TiSi2 (Fddd): the biaxial strain in the (001) plane that gives a volume per atom of 14.357 Å³ within 0.020 Å³ is sought. Each run uses PBE in GPAW 26.7.0. Only 0, +0.5, +1 and +1.5 % are open for calculation.

At 0 % the result is 14.219 Å³. As stretching a crystal usually gives it more volume, a value that is too low calls for a step toward +1 %. That run gives 14.470 Å³.

The last two runs put the target at about +0.55 % on a straight line. The closest setting, +0.5 %, gives 14.344 Å³. The target is met within tolerance after three runs. No further runs.